Which of 12 crystals of three elements has an effective hole mass of 0.70 mₑ, within 0.03 mₑ? The effective hole mass is calculated with PBEsol+D3(BJ) in GPAW 26.7.0, one candidate at a time. Before these calculations, the structures had been relaxed with a different method, PBE+D3(BJ).

The table below gives the minimum direct gap of every candidate, taken from earlier calculations.

\begin{tabular}{lrr}
\hline
candidate & structure & minimum direct gap (eV) \\
\hline
In2SeS & P6\_3mc & 0.5 \\
Ga3InS4 & P3m1 & 1.1 \\
CdHg3Cl8 & P-42m & 1.7 \\
Bi2SeS2 & Pm & 0.4 \\
Al3Se2S & Cm & 1.3 \\
Li4I3Cl & P3m1 & 4.2 \\
ZnSiN2 & R3m & 0.7 \\
Sn4Se3S5 & P3m1 & 0.9 \\
In3Se2S & Cm & 0.3 \\
CdHg3Br8 & P-42m & 1.4 \\
CdHg3I8 & P-42m & 1.2 \\
Sn2SeS3 & P3m1 & 1.0 \\
\hline
\end{tabular}

For crystals of three elements, earlier results indicate that a larger minimum direct gap mostly goes with a larger effective hole mass. The search uses this relation.

1. The first candidate is Sn2SeS3. Its effective hole mass comes out as 0.59 mₑ.
2. A candidate with a larger minimum direct gap should bring the value up. The next one is CdHg3Br8, whose minimum direct gap is 1.4 eV, and it gives 0.72 mₑ.

The search ends here after two runs: this crystal meets the target.